## Selecting among crystals that contain platinum by density

There are 11 crystals that contain platinum to choose from. We look for one with a density of 12.804 g/cm³, within 0.400 g/cm³, calculating one candidate at a time with MACE-MPA-0 in MACE 0.3.16. The candidates and their known mean atomic masses appear in the table.

| candidate | structure | mean atomic mass (u) |
|---|---|---|
| Ni2PdPt | Pmmm | 105 |
| Mn3Fe5Pt2 | R-3m | 83 |
| Na2PtC2 | P-3m1 | 53 |
| AgPt | WC type | 151 |
| NiPd4Pt3Si8 | Pm | 81 |
| CuPtMo6 | Pm-3 | 104 |
| La2Hg3Pt3 | Amm2 | 183 |
| Lu2NiPtSb2 | R3m | 141 |
| PtTeSe | P3m1 | 134 |
| GaNiPtRe | F-43m | 127 |
| K2PtH6 | Fm-3m | 31 |

For crystals that contain platinum, previous results link the two properties. A higher mean atomic mass usually comes with a higher density. This guides the choice.

1. A first calculation for PtTeSe gives a density of 9.309 g/cm³.
2. Since the value is too low, the next candidate should have a higher mean atomic mass. For La2Hg3Pt3 (183 u), the result is 12.824 g/cm³.

With this result the target is met within the tolerance. This crystal is the answer, and the search took two runs.